**A search among crystals of space group Pmm2 that contain rhodium for a prescribed longitudinal speed of sound**

Among 10 crystals of space group Pmm2 that contain rhodium, we seek one with a longitudinal speed of sound of 4.8 km/s to within 0.1 km/s, calculating the longitudinal speed of sound with PET-OMat-S in UPET for one candidate at a time. Previously computed values of the mean nearest-neighbour distance are collected for all candidates in the following table.

```
candidate    mean nearest-neighbour distance (Å)
Ti2TaPt3Rh6                                2.720
Nb5VCoRh                                   2.585
CoCu2Pt2Rh                                 2.605
Nb3AlRhMo3                                 2.600
CoCu2RhIr2                                 2.578
Cu4Ag3Rh                                   2.643
NiPd2Rh                                    2.632
Al4NiRhRu2                                 2.540
LaYRh2As2                                  2.668
NbV5CoRh                                   2.433
```

In the case of crystals of space group Pmm2 that contain rhodium, earlier work shows that a larger mean nearest-neighbour distance is largely associated with a lower longitudinal speed of sound, and the search is steered accordingly.

For the first candidate, Cu4Ag3Rh, the calculated longitudinal speed of sound is 4.2 km/s. Since the result lies below the target, the next candidate should have a smaller mean nearest-neighbour distance. The choice is Nb3AlRhMo3 (2.600 Å), giving 6.0 km/s. The last two results, joined by a straight line, point to a mean nearest-neighbour distance of about 2.629 Å. Among the candidates left, NiPd2Rh is nearest, with 2.632 Å, and gives 4.9 km/s. The target is reproduced within the tolerance, and this crystal is accordingly selected.